Among 16 crystals that contain tungsten, we look for one whose density of states near the Fermi level lies within 0.020 states/eV per atom of 0.573 states/eV per atom. The calculations use VASP at the PBEsol level, one candidate at a time.

The volume per atom of each candidate is known from earlier calculations and is listed below.

```
candidate  structure  volume per atom (Å³)
TaW2CN2         Amm2                 10.38
TiWSi4          Cmmm                 13.59
Zn2FeW        P4/mmm                 13.48
Ti2WN3          Immm                  9.51
AlCuW           Imma                 13.25
K2TiWO6       P4/mmm                 12.05
WMoGe          I-4m2                 16.67
TiWC2           R-3m                 10.03
NbWMo2          Cmmm                 15.90
TaW6Mo          P2/m                 15.87
WSe2        P4_2/mnm                 20.93
WSiGe             Cm                 14.15
AgW             Cmme                 16.15
MnW             Cmmm                 13.44
Ti3WSi4           Pm                 14.26
Ta3W3N4         P4mm                 11.50
```

The search draws on a trend seen in earlier results for crystals that contain tungsten, where a larger volume per atom mostly comes with a higher density of states near the Fermi level.

For the first candidate, WSiGe, the result is 0.161 states/eV per atom. The result lies below the target. We therefore move to a larger volume per atom and try WSe2 (20.93 Å³), which gives 0.616 states/eV per atom. Since the value is too high, WMoGe is tried next because of its smaller volume per atom of 16.67 Å³. Its result is 0.730 states/eV per atom. The rule of thumb fails for WMoGe, whose result lies further from the target. The volume per atom alone does not decide the outcome, and the search carries on. Since the value is too high, Ti3WSi4 is tried next because of its smaller volume per atom of 14.26 Å³. Its result is 0.565 states/eV per atom. That matches the target within the tolerance, and the search stops.